Tuning the mean nearest-neighbour distance of TaO2 (rutile) through the biaxial strain in the (001) plane

Using VASP and PBE, we look for the biaxial strain in the (001) plane at which the calculated mean nearest-neighbour distance of TaO2 (rutile) equals 2.0202 Å, allowing a deviation of 0.0008 Å. Only -0.5, 0, +0.5 and +1 % are available as settings for the runs, and any answer must be chosen from among them.

As a starting point we take 0 %, and the result is 2.0253 Å. Our current result is too high, and we know that stretching a crystal usually moves its atoms apart. This tells us which side of the range to search, and the next run, with −0.5 %, gives 2.0206 Å. Since the value now falls within the tolerance, no further runs are needed, and the search finishes after two runs.